This search looked for the thickness of a film with (111) faces at which HgPt3 (Cu3Au type) had a mean nearest-neighbour distance of 2.791 Å, within 0.001 Å. All runs used PET-MAD-S 1.6 in UPET 0.3.1. Runs could be carried out only at 4.6, 6.9, 9.3 and 11.6 Å.

The first run, at 6.9 Å, gave 2.788 Å. This came out too low, but one run alone did not show the direction, so a second run followed at 4.6 Å, giving 2.737 Å.

The result moved further from the target, so the search switched direction to 9.3 Å, giving 2.791 Å. This was close enough to the target, and we stopped the search at that point.

For reference, the runs described above are given below in the order in which they were performed.

<table>
<tr><th>thickness (Å)</th><th>mean nearest-neighbour distance (Å)</th></tr>
<tr><td>6.9</td><td>2.788</td></tr>
<tr><td>4.6</td><td>2.737</td></tr>
<tr><td>9.3</td><td>2.791</td></tr>
</table>